The question in this part is which of 10 crystals of space group Cm that contain sulfur has a volume per atom of 18.6 Å³, within 0.5 Å³, where the volume per atom is calculated for one candidate at a time with MACE-MPA-0 in MACE.

Since the mean atomic mass is already available for every candidate, it is given in the following table.

```
candidate,mean atomic mass (u)
CoNiSnS4,52.1
Cu2GeS3,49.3
Lu2AlGaS5O,62.3
Sn4Se3S5,72.7
Cd5PbSe4S2,95.8
Mg5SeS4,32.9
MgSnS3,47.8
Mg5HgTe3Se2S,74.6
AlGaIn2S5O,50.3
Zr2Sn2SeS7,60.3
```

The choice of candidates was guided by earlier results for crystals of space group Cm that contain sulfur, which show that those with a higher mean atomic mass mostly have a larger volume per atom as well.

1. Starting with Lu2AlGaS5O, the volume per atom comes out as 19.9 Å³.
2. Since the result is too high, I chose a crystal with a lower mean atomic mass next, namely CoNiSnS4 (52.1 u), and it gives 18.6 Å³.

This is close enough to the target of 18.6 Å³, so this crystal is the one that was sought, found after two runs.